The density of SrCaCu2O4 (I4/mmm) is to be brought to 5.08 g/cm³, within 0.01 g/cm³. The required biaxial strain in the (001) plane is found by runs with PBE, done in VASP. Only the settings -1, -0.5, 0, +0.5 and +1 % are available for runs.

The starting point is -1 %. There, 5.20 g/cm³ is found. The present value is too high. The side to search is set by a known relation: stretching a crystal usually lowers its density. Accordingly 0 % is used. It yields 5.12 g/cm³.

The last two runs are joined by a straight line. It meets the target at about +0.50 %. At +0.5 %, the nearest setting, 5.08 g/cm³ is found. This is within the tolerance, and the search ends.